Sought: a crystal, out of 9 films that contain oxygen, whose electron affinity is within 0.200 eV of 4.936 eV. Method: vdW-DF-cx. Program: SIESTA. One candidate per run. The candidates and their band gap, taken from earlier calculations:

| candidate | crystal structure | film | band gap (eV) |
|---|---|---|---|
| InGaZnO4(11-20) | R3m | 6.6 Å | 1.558 |
| Ba2SnO4(001) | I4/mmm | 19.9 Å | 2.324 |
| Li2O(110) | antifluorite | 13.1 Å | 3.617 |
| GeO2(100) | P4_32_12 | 10.0 Å | 2.851 |
| ZnO(001) | rock salt | 10.7 Å | 0.992 |
| MgO(001) | rock salt | 10.5 Å | 3.836 |
| InCuO2(11-20) | R3m | 3.5 Å | 0.637 |
| SnO2(001) | rutile | 4.8 Å | 0.213 |
| ZrO2(010) | P2_1/c | 10.5 Å | 2.257 |

For films that contain oxygen, earlier results indicate that the electron affinity is mostly smaller when the band gap is larger. This is used to select candidates. The first candidate is MgO(001). Its electron affinity comes out as 1.217 eV. This is too low, so a crystal with a smaller band gap is next: InGaZnO4(11-20), with a band gap of 1.558 eV. It gives 4.806 eV. This is within the tolerance of the target, so this crystal is the one sought.